Task: find the biaxial strain in the (001) plane at which the in-plane stress of Na2LiCo3O6 (C2/m) reaches -4.1 GPa, within 0.8 GPa. Calculations with PBE in VASP 6.6.1 answer this. The available settings are limited to -3, -1.5, +1.5 and +3 %. No other values can be run.

The first run, at -3 %, gives -8.4 GPa. The current value is too low, and more stretching needs more tensile stress. The search therefore moves to -1.5 %. The result there is -4.0 GPa. The target is met within the tolerance, which ends the search.